This section identifies which of 14 crystals with the wurtzite structure has a lattice parameter a of 4.30 Å, within 0.07 Å. The lattice parameter a is calculated for one candidate at a time with PBEsol in GPAW.

Already known for all candidates is the mean atomic mass, shown in the table below.

\begin{tabular}{lr}
\hline
candidate & mean atomic mass (u) \\
\hline
NiSe & 68.83 \\
CuF & 41.27 \\
BAs & 42.87 \\
AgI & 117.39 \\
LiBr & 43.42 \\
BP & 20.89 \\
InSi & 71.45 \\
TeSe & 103.29 \\
InSb & 118.29 \\
NbN & 53.46 \\
HfN & 96.25 \\
ZnO & 40.69 \\
BN & 12.41 \\
BSb & 66.28 \\
\hline
\end{tabular}

Among crystals with the wurtzite structure, a higher mean atomic mass has in earlier results mostly gone together with a larger lattice parameter a, and the selection follows this relation.

Calculated first, BAs has a lattice parameter a of 3.36 Å. Since the result is too low, TeSe is chosen next for its higher mean atomic mass (103.29 u). Its calculation yields 4.57 Å. Following a straight line through the two most recent results leads to a mean atomic mass near 89.81 u. The next candidate is therefore HfN, at 96.25 u, giving 3.47 Å. The search ended without a match. The results so far and the rule that guided the search place the wanted crystal at a mean atomic mass between 96.25 u and 103.29 u, but none of the untried candidates lies in that range. The closest result was that of TeSe, at 4.57 Å.